The aim was to find the strain along [010] under uniaxial stress that brings the band gap of Rb2NiTe2 (Immm) to 1.992 eV, within 0.010 eV. I calculated it with PBE0 in the unnamed code. For the structures I relied on a prior relaxation with PBE. The answer has to come from runs at -2, -1, 0, +1 and +2 %, as I cannot run at any other setting.

My first run was at +2 %, and the result is 2.110 eV. My first run used a setting at one end of the range, and its value came out too high. That leaves only the settings on one side, so I ran +1 % next. It gives 2.056 eV. Taking the last two runs and joining them by a straight line gives about −0.2 % for the target. Running 0 %, the closest available, gives 1.990 eV. The result meets the target of 1.992 eV within the tolerance, so the search ends after three runs.